Finding the strain along [001] under uniaxial stress that gives MnNi2Ge (Heusler) a set uniaxial stress

Task: find the strain along [001] under uniaxial stress at which the uniaxial stress of MnNi2Ge (Heusler) reaches -0.337 GPa within 0.030 GPa, using PET-OMat-S calculations in UPET 0.3.1. Runs are possible only at -3, -1.5, +1.5 and +3 %.

The first run, at +1.5 %, gives -0.181 GPa. The value exceeds the target. A second run at -1.5 %, to find the direction, gives 0.226 GPa. The last two runs, joined by a straight line, point to about +2.6 %. At +3 %, the closest available, the result is -0.321 GPa. The target of -0.337 GPa is met within the tolerance, and the search stops here.